For Cd (hcp), the Fermi velocity is to be brought to 13.02 ×10⁵ m/s, within 0.02 ×10⁵ m/s, by varying the shear strain between [0001] and [11-20]. Calculations with PBEsol in the unnamed plane-wave code supply the values. Calculations are available only at 0, +1.5, +3 and +4.5 %.

Starting at +4.5 %, the calculation returns 12.93 ×10⁵ m/s. A value too low at the extreme setting leaves settings on one side only. Of these, +3 % comes next. Its result is 13.02 ×10⁵ m/s. The search ends here, after two runs. The result is within the tolerance.